## Mg2Zn2CdO5 (R3m): which biaxial strain in the (10-10) plane gave the density we were after

The question was at which biaxial strain in the (10-10) plane the density of Mg2Zn2CdO5 (R3m) would reach 4.814 g/cm³, within 0.005 g/cm³, and we answered it with PET-OMAD-S calculations in UPET. Only the settings 0, +0.75, +1.5 and +2.25 % are admissible for the calculations.

We started at 0 % and got 4.882 g/cm³. Since stretching a crystal usually lowers its density, and our value was too high, we went to +0.75 % next. It came out at 4.849 g/cm³. We drew a straight line through the last two points, which hit the target near +1.55 %. We ran at +1.5 %, the closest setting we had, and got 4.817 g/cm³. That landed within the tolerance, which ended the search.